At which biaxial strain in the (001) plane the mean nearest-neighbour distance of Si7Sn (Pm) reaches 2.369 Å, within 0.001 Å, is determined below by a series of PBEsol calculations in GPAW. The available runs are restricted to the settings -1, -0.5, 0, +0.5 and +1 %.

A first calculation at 0 % gives 2.376 Å.

It is known that stretching a crystal usually moves its atoms apart. With the present value too high, the appropriate next setting is -1 %, and it gives 2.363 Å.

Drawing a straight line through the two most recent results gives about -0.54 % for the target. The run at -0.5 %, the nearest available setting, gives 2.370 Å.

This lies within the tolerance, and the search is complete after three runs.